This search looks for the biaxial strain in the (0001) plane at which ZnS (R3m) reaches a band gap of 3.327 eV, within 0.007 eV. I ran the calculations with HSE06 in VASP. The crystal structures were relaxed beforehand with r2SCAN. The available settings are limited to -0.8, 0, +0.8 and +1.6 %, and I have no runs at any other value.

At 0 %, the first result was 3.448 eV. The value is above the target. To find the direction, I tried -0.8 %, which gave 3.462 eV. The last step went the wrong way, so I ran +1.6 %, on the other side. It gave 3.325 eV. The result lies within the tolerance of the target, so no further runs are needed. By interpolation between the runs, the value would equal 3.327 eV at about +1.574 %.